The question addressed here is which share of Mg replaced by Cd gives MgTe (R3m) a band gap of 2.224 eV, with a tolerance of 0.090 eV. The answer is obtained from PBEsol+D3(BJ) calculations in SIESTA 5.4.2. Calculations are available only at the following settings: 0, 16.7, 66.7, 83.3 and 100 %.

At 83.3 %, the starting point, the calculation returns 1.110 eV. Being below the target, this result calls for a second run to show the direction of change. At 66.7 %, the value is 1.365 eV. The straight line through the two latest results crosses the target at about 11 %. Accordingly, the next run is made at 16.7 %, the closest available setting. It gives 2.165 eV. As this lies within the tolerance, the search terminates here.